## The static permittivity of SiO2 (rutile) as a function of strain along [110] under uniaxial stress, and where it meets the target

We want to find the strain along [110] under uniaxial stress at which SiO2 (rutile) has a static permittivity of 11.17, within 0.10. The runs are done with PBE, using VASP. The calculations are limited to a fixed set of settings, namely -1.2, 0, +1.2 and +2.4 %, and no values in between are available.

Starting at +2.4 %, we find 13.51.

With the first run at one end of the range and its value too high, there is only one direction left to search. +1.2 % comes next and yields 12.25.

A straight line through the last two runs reaches the target at about +0.2 %. The nearest available setting is 0 %, and it gives 11.54.

The last step went the right way but not far enough, so we go on to −1.2 %. This gives 11.12.

This is within the tolerance, and the search is complete after four runs.